Selecting from films that contain chlorine by band gap

We look among 12 films that contain chlorine for one whose band gap equals 1.4 eV to within 0.2 eV. Each candidate in turn receives a PBEsol calculation in GPAW 26.7.0.

The starting point is the mean nearest-neighbour distance of each candidate, which earlier calculations supply as follows.

\begin{tabular}{lrrr}
\hline
candidate & crystal structure & film & mean nearest-neighbour distance (Å) \\
\hline
Ge2Sn2Cl(0001) & – & 14 Å, H-capped, Cl at the surface & 2.4486 \\
Rb2SnCl6(111) & Fm-3m & 17.5 Å & 2.6774 \\
Si2Ge2Cl(010) & – & 13 Å, H-capped, Cl at the surface & 2.2688 \\
SrCl2(010) & – & 13 Å, Cl at the surface & 2.8329 \\
K5Br2Cl3(100) & Immm & 6.7 Å & 3.0877 \\
Cs2HfCl6(111) & Fm-3m & 17.9 Å & 2.7038 \\
Cs5Br4Cl(100) & I4/m & 22.6 Å & 3.4851 \\
KNa2Cl3(010) & Immm & 11.8 Å & 2.8373 \\
Rb2CdCl4(100) & I4/mmm & 13.0 Å & 2.7530 \\
Rb2PdCl6(111) & Fm-3m & 17.1 Å & 2.5658 \\
PbClF(100) & P4/nmm & 10.2 Å & 2.5821 \\
CsRbCl2(10-10) & P-3m1 & 16.0 Å & 3.2507 \\
\hline
\end{tabular}

Within films that contain chlorine, a crystal with a larger mean nearest-neighbour distance mostly also has a larger band gap, according to earlier results. The choice of the next candidate rests on this.

1. A first calculation, for Cs2HfCl6(111), returns 4.1 eV.
2. Too high a value calls for a smaller mean nearest-neighbour distance. With 2.4486 Å, Ge2Sn2Cl(0001) fits, and its calculation yields 0.0 eV.
3. A linear estimate from the last two results places the target near a mean nearest-neighbour distance of 2.5357 Å. We take Rb2PdCl6(111), the closest of those left at 2.5658 Å, and obtain 1.3 eV.

The result meets the target of 1.4 eV, so this crystal is the one sought.